Searching sheets that contain oxygen for a wanted maximum atomic spin moment

The task is to pick, from 11 sheets that contain oxygen, one with a maximum atomic spin moment of 1.55 μB, allowing 0.10 μB either way. The maximum atomic spin moment of each candidate is calculated with PBEsol in VASP 6.6.1, one at a time. The table below lists the mean nearest-neighbour distance for each candidate, taken from earlier calculations.

```
candidate  mean nearest-neighbour distance (Å)
V2CO2                                   1.8072
NiCl2O8                                 1.5036
CrBrO                                   2.1272
CuSnO2                                  1.9991
MoSiGe2O6                               1.8606
GaFeBr2O2                               2.1145
VCrCl2O2                                2.0818
Cr2BrClO2                               2.1030
GaFeCl2O2                               2.0719
GaFeI2O2                                2.1987
Cr4S3Br4O                               2.2806
```

Among sheets that contain oxygen, earlier results show that the maximum atomic spin moment is mostly larger when the mean nearest-neighbour distance is larger. This guided which candidate we tried. First we calculate GaFeCl2O2, which gives 3.69 μB. Since we are above the target, we look for a smaller mean nearest-neighbour distance. For V2CO2 it is 1.8072 Å, and the result is 0.32 μB. The last two results define a straight line, which meets the target at a mean nearest-neighbour distance of about 1.9038 Å. Of the remaining candidates, MoSiGe2O6 with 1.8606 Å is nearest to this, and it gives 1.61 μB. This is the crystal we were looking for, so the search ends here after three runs.